Locating the biaxial strain in the (001) plane that gives Sn2SeS3 (Ima2) a chosen density

The aim is to find the biaxial strain in the (001) plane at which the density of Sn2SeS3 (Ima2) reaches 4.48 g/cm³, to within 0.01 g/cm³. Calculations with PET-OMat-S in UPET are used for this. The available settings are limited to -1, -0.5, 0, +0.5 and +1 %.

At -0.5 %, the first result is 4.58 g/cm³. The value so far is too high. Since stretching a crystal usually lowers its density, the next setting is 0 %, which gives 4.54 g/cm³. Not yet far enough, so the search continues to +0.5 %, which gives 4.51 g/cm³. A straight line through the last two runs reaches the target at about +1.00 %. The nearest available setting is +1 %, which gives 4.47 g/cm³. That is close enough to 4.48 g/cm³, and the search finishes here.